Searching chlorine-doped crystals for a target substitution energy

We want to find, among 15 chlorine-doped crystals, one with a substitution energy of 2.3 eV, give or take 0.2 eV. Candidates are calculated one after another with PBEsol in the unnamed code.

The table below lists the distance to the site's neighbours for each candidate, taken from earlier calculations.

| candidate | crystal structure | defect | mean distance to neighbours (Å) |
|---|---|---|---|
| AlN | wurtzite | Cl-doped, cell of 72 atoms | 2.386 |
| KNaTa2O6 | P4/mmm | Cl-doped, cell of 40 atoms | 2.394 |
| CoSbS | P2_13 | Cl-doped, cell of 48 atoms | 2.439 |
| Hf5Te4 | I4/m | Cl-doped, cell of 27 atoms | 2.768 |
| ZrTiPb2O6 | P4mm | Cl-doped, cell of 30 atoms | 2.526 |
| Cr2O3 | R-3c | Cl-doped, cell of 40 atoms | 2.207 |
| K2TiWO6 | Amm2 | Cl-doped, cell of 30 atoms | 2.529 |
| AgPdF6 | P-1 | Cl-doped, cell of 48 atoms | 2.242 |
| YScSiO5 | C2 | Cl-doped, cell of 32 atoms | 2.135 |
| PtS | P4_2/mmc | Cl-doped, −0.75% biaxial strain in the (001) plane, cell of 32 atoms | 2.386 |
| CdHg2Se2S | Cmc2_1 | Cl-doped, cell of 36 atoms | 2.850 |
| TiV3O8 | Cmmm | Cl-doped, cell of 24 atoms | 2.336 |
| Sr2RuO4 | I4/mmm | Cl-doped, cell of 35 atoms | 2.397 |
| ZnAlNO | Pmc2_1 | Cl-doped, cell of 32 atoms | 2.323 |
| SrCaIr3O8 | R3m | Cl-doped, cell of 26 atoms | 2.350 |

Earlier results for chlorine-doped crystals show that those with a larger distance to the site's neighbours mostly have a lower substitution energy, which guides the choice.

The first candidate is Cl-doped Hf5Te4, and its substitution energy comes out as 0.5 eV. Since the value is too low, a crystal with a smaller distance to the site's neighbours comes next. That is Cl-doped K2TiWO6, at 2.529 Å, and it yields 1.9 eV. From a straight line through the last two results, the distance to the site's neighbours we want is about 2.461 Å. The nearest remaining candidate is Cl-doped CoSbS (2.439 Å), giving 1.0 eV. For Cl-doped CoSbS, the result moves away from the target, which the rule of thumb did not lead us to expect. Other factors besides the distance to the site's neighbours must play a part, so the search goes on. Since the value is too low, a crystal with a smaller distance to the site's neighbours comes next. That is Cl-doped TiV3O8, at 2.336 Å, and it yields 2.4 eV. That matches the target of 2.3 eV, and the search stops after four runs.